**Share of Mg replaced by In needed for a chosen distance to the site's neighbours in Mg3ZnO4 (Pmmm)**

For Mg3ZnO4 (Pmmm), I need the share of Mg replaced by In that brings the distance to the site's neighbours to 2.191 Å, within 0.008 Å. The runs use PBEsol in the unnamed code. I can only run the calculation at 0, 4.17, 8.33 and 16.67 %.

Starting point 0 %. Result: 2.100 Å. Since the first run sat at an extreme setting and gave too low a value, only one direction is left to search. The next run used 8.33 %. It gave 2.207 Å. The results at 0 % and 8.33 % bracket the target. At 4.17 %, between them, I get 2.187 Å. This is close enough to 2.191 Å. The search ends after three runs. Between the runs, the exact target of 2.191 Å would lie at about 5.00 %.